Which of these 13 crystals of space group Cm comes to a minimum direct gap of 1.10 eV, within 0.10 eV? Each is calculated in turn with PBE using GPAW 26.7.0. Before these calculations, the crystal structures had been relaxed with PBEsol. The table below gives the known mean atomic mass of every candidate.

| candidate | mean atomic mass (u) |
|---|---|
| Si3SnC4 | 31.4 |
| Zn5SeS4 | 53.4 |
| Mg3HgO4 | 42.2 |
| Ge3PbSe4 | 92.6 |
| Ga6SbAs2P3 | 65.2 |
| Cs6ZnSnS6 | 83.9 |
| Y2SiGeO7 | 35.5 |
| HfSeS | 96.5 |
| Al2In2BAs5 | 66.9 |
| Si3GeC4 | 25.6 |
| AlBiO3 | 56.8 |
| Ge3PbS4 | 69.2 |
| CdGe2SnN4 | 54.1 |

Within crystals of space group Cm, earlier results link a higher mean atomic mass to a smaller minimum direct gap in most cases. This points the search to the next candidate.

1. For Ge3PbSe4, calculated first, the result is 0.18 eV.
2. Since the value falls short of the target, Ge3PbS4 follows, with a lower mean atomic mass of 69.2 u. It yields 1.11 eV.

The search stops here, since this crystal meets the requirement. It took two runs.